### Screening crystals that contain nitrogen by Young's modulus

We look for a crystal among 12 crystals that contain nitrogen with a Young's modulus of 405.5 GPa. A result within 10.0 GPa counts. Each candidate is calculated on its own with PBEsol in VASP 6.6.1.

For each candidate, the formation energy is already known from earlier calculations. The table shows these values.

| candidate | structure | formation energy (eV/atom) |
|---|---|---|
| ScAl2GaN4 | P4mm | −1.189 |
| Y2Sc3N5 | R-3m | −1.960 |
| Al4PN3 | Cm | −1.008 |
| ZrHf3N4 | Cmmm | −1.982 |
| TiNbN2 | P4/mmm | −1.584 |
| TiAl3N4 | Pm-3m | −1.398 |
| YScIn2N4 | C2/m | −0.901 |
| ScGaB2N4 | P-42m | −0.765 |
| LiZnN | P2_1/c | −0.287 |
| GeSn5N8 | F-43m | 0.054 |
| RbN3 | P4/mmm | −0.231 |
| CdGeN2 | R3m | 0.206 |

Among crystals that contain nitrogen, a higher formation energy mostly goes with a lower Young's modulus. This is known from earlier results. It guided my choice.

Our first candidate is Al4PN3, with a calculated Young's modulus of 197.6 GPa.

The value is too low, so the next crystal needs a lower formation energy. We try Y2Sc3N5 (−1.960 eV/atom) and get 340.1 GPa.

Since the result is too low, we look for a lower formation energy. ZrHf3N4 has −1.982 eV/atom. Its result is 410.6 GPa.

This is within the tolerance of the target. So this is the crystal we were looking for.